Our aim is a band gap of 3.83 eV for MgZnSiGeO6 (R3), within 0.05 eV. The setting to vary is the biaxial strain in the (0001) plane, and each run is a PBE calculation in the unnamed code. Runs can be done at -3, -1.5, 0, +1.5 and +3 %, but not at any setting in between or beyond.

The first run, at 0 %, gives 3.40 eV. We are below the target, and with only one run we cannot say which way to go. Trying -1.5 % gives 3.62 eV.

A linear estimate from the last two runs points to about -2.9 %. We use -3 %, the nearest setting we can run, and obtain 3.80 eV. This lies within the tolerance, and we stop here after three runs.